Which of these 11 crystals that contain copper comes to a degree of spin polarisation near the Fermi level of 73.8 %, within 3.0 %? Each is calculated in turn with r2SCAN using VASP.

Known from earlier work, the mean nearest-neighbour distance of each candidate is shown below.

| candidate | structure | mean nearest-neighbour distance (Å) |
|---|---|---|
| Ni2CuAg | F-43m | 2.53 |
| CoCuPt | I4mm | 2.56 |
| NiCu2SnS4 | I-4 | 2.28 |
| LaNi4Cu | P-6m2 | 2.51 |
| Ti2Cu3 | I4/mmm | 2.59 |
| CoCu2SnSe4 | I-42m | 2.43 |
| MnCu2Sn | Cmcm | 2.67 |
| ZnCuO2 | I-42d | 1.96 |
| Ti2AlCu | P4/mmm | 2.73 |
| AlCoCu | half-Heusler | 2.40 |
| CeCu2BiSe2O2 | P4mm | 2.41 |

Among crystals that contain copper, a larger mean nearest-neighbour distance has mostly gone with a lower degree of spin polarisation near the Fermi level in earlier results, and the search uses this. We begin with AlCoCu. Its degree of spin polarisation near the Fermi level comes out as 67.0 %. The last value is too low. A smaller mean nearest-neighbour distance points to NiCu2SnS4, at 2.28 Å, which gives 67.8 %. This is too low, so a crystal with a smaller mean nearest-neighbour distance is next: ZnCuO2, with 1.96 Å. It gives 93.1 %. No crystal meeting the condition was found in three runs. Taken together with the guiding rule, the results narrow the wanted mean nearest-neighbour distance to the interval between 1.96 Å and 2.28 Å. The untried candidates all lie outside it, so the search ends. The closest value obtained was 67.8 %, for NiCu2SnS4.